## Identifying a crystal with a required band gap among crystals that contain scandium

The aim of this search is to identify, among 12 crystals that contain scandium, one whose band gap equals 4.55 eV to within 0.20 eV. Each candidate was calculated individually with VASP at the r2SCAN level.

The mean atomic mass of each candidate is already known and is listed below.

```json
[
  {"candidate": "Sc2CuAgS4 (P222_1)", "mean atomic mass (u)": 48.70},
  {"candidate": "Sc3GaSi (Pm-3m)", "mean atomic mass (u)": 46.54},
  {"candidate": "Sc3AlIn2N6 (Cm)", "mean atomic mass (u)": 39.63},
  {"candidate": "ScC (rock salt)", "mean atomic mass (u)": 28.48},
  {"candidate": "LiScO2 (I4_1/amd)", "mean atomic mass (u)": 20.97},
  {"candidate": "Sc3InB2N6 (C2)", "mean atomic mass (u)": 29.61},
  {"candidate": "ScAl2GaS6 (R3)", "mean atomic mass (u)": 36.10},
  {"candidate": "La3Sc2TiO9 (Cmmm)", "mean atomic mass (u)": 46.57},
  {"candidate": "Sc3PbC (Pm-3m)", "mean atomic mass (u)": 70.82},
  {"candidate": "Sc2GeSnO7 (Cm)", "mean atomic mass (u)": 35.75},
  {"candidate": "LaYSc2O6 (Cm)", "mean atomic mass (u)": 41.37},
  {"candidate": "ScZn2Ge2 (I4/mmm)", "mean atomic mass (u)": 64.20}
]
```

Among crystals that contain scandium, a higher mean atomic mass has in earlier results mostly gone with a smaller band gap. The selection of candidates was guided accordingly.

Starting with Sc3PbC, the calculated band gap is 0.00 eV.

Being below the target, this result points to a lower mean atomic mass. Sc2GeSnO7, with 35.75 u, was therefore calculated next and gives 4.21 eV.

Since the result is too low, a candidate with a lower mean atomic mass was selected, namely Sc3InB2N6 (29.61 u), which gives 0.93 eV.

The result for Sc3InB2N6 moved away from the target, contrary to the rule of thumb, so the mean atomic mass is evidently not the only factor. As the result falls short of the target, we turned to LiScO2, whose mean atomic mass is lower (20.97 u). The calculated value is 4.51 eV.

This crystal meets the requirement, and no further candidates were examined.